For ScVO4 (I4_1/amd), we vary the biaxial strain in the (001) plane until the volume per atom matches 11.820 Å³ to within 0.030 Å³, calculated with HSE06 in VASP 6.6.1. Runs can be carried out only at 0, +1, +2 and +3 %, with no intermediate settings.

The first run, at +2 %, gives 12.052 Å³. The value obtained so far is too high. It is known that stretching a crystal usually gives it more volume, so the search moves to +1 % and obtains 11.889 Å³. The result moved toward the target without reaching it. A run further on, at 0 %, returns 11.733 Å³. Between the neighbouring settings 0 % and +1 %, the results enclose the target of 11.820 Å³ without either falling inside the tolerance. The best available value is 11.889 Å³, obtained with +1 %. Interpolating linearly, the target would be reached at about +0.6 %.